We sought the biaxial strain in the (10-10) plane at which the volume per atom of ZnSiN2 (P3m1) reaches 10.573 Å³, within 0.020 Å³, using PBEsol calculations in Quantum ESPRESSO. Runs are available at -1, 0, +1 and +2 % and at no other settings.

The initial setting of 0 % results in 10.421 Å³. The value obtained so far is too low. Since stretching a crystal usually gives it more volume, the next run was made at +1 %, which gives 10.562 Å³. This meets the target within the tolerance, and the search is therefore complete.